The density of ScAlN2 (P-4m2) depends on the pressure, and the task is to find the setting at which it equals 3.451 g/cm³ within 0.004 g/cm³. All calculations use SCAN in GPAW 26.7.0. Runs can be carried out only at 0, 1.5, 3 and 4.5 GPa, so the answer has to be found among these settings.

The search begins at 0 GPa, where the result is 3.368 g/cm³. Pressure raises the density, as is known from physics. With the current value too low, this fixes the side on which the next setting lies, and 1.5 GPa was therefore run. Its result was 3.396 g/cm³. A straight line through the last two results reaches the target at about 4.4 GPa. The nearest available setting is 4.5 GPa, which gives 3.451 g/cm³. The value now agrees with the target of 3.451 g/cm³ within the tolerance, and the search is complete after three runs.